For TiS (WC type), the strain along [0001] under uniaxial stress is sought that brings the uniaxial stress to -2.7 GPa, within 0.6 GPa, using PBEsol calculations in SIESTA. Only the settings -2, -1, +1 and +2 % can be computed.

A first calculation at +1 % returns 2.9 GPa. It is known that more stretching needs more tensile stress. The value so far is too high, so the search continues with -2 %, which yields -6.2 GPa. By a linear estimate the target lies at about -0.8 %. The run at -1 %, the nearest setting, gives -2.8 GPa. That result meets the target of -2.7 GPa within the tolerance. The search stops after three runs.